I looked for the biaxial strain in the (11-20) plane that gives ZrMoN2 (P-3m1) a density of 8.15 g/cm³, allowing 0.02 g/cm³ either way. The calculations use LDA in CP2K. The available runs cover 0, +1, +2 and +3 % and nothing in between.

My first calculation is at 0 %. It gives 8.37 g/cm³.

With the value too high, I used what is known from physics: stretching a crystal usually lowers its density. That pointed me to +2 %, and the run gave 8.16 g/cm³.

That is within the tolerance, so I ended the search here after two runs.